Target: a density of 7.633 g/cm³, within 0.200 g/cm³, among 12 crystals of two elements. Calculations are PBEsol+D4 in GPAW, one candidate per run. Known beforehand for all candidates: the mean atomic mass, as follows.

```
candidate    structure  mean atomic mass (u)
TaS2          P6_3/mmc                  81.7
TiO            WC type                  31.9
BP         zinc blende                  20.9
CdSe       zinc blende                  95.7
TiPd         CsCl type                  77.1
PdTe         NiAs type                 117.0
Al2Cu           P4/mmm                  39.2
TiB2            P6/mmm                  23.2
TaRu         CsCl type                 141.0
ZrS          rock salt                  61.6
TiCo3       Cu3Au type                  56.2
AgCl         rock salt                  71.7
```

I go by a trend among crystals of two elements: a higher mean atomic mass usually comes with a higher density.

1. Starting with ZrS, I get a density of 6.039 g/cm³.
2. To bring the value up I chose TaS2, whose mean atomic mass of 81.7 u is higher. Its result is 7.582 g/cm³.

That matches 7.633 g/cm³ within tolerance, so I have my crystal.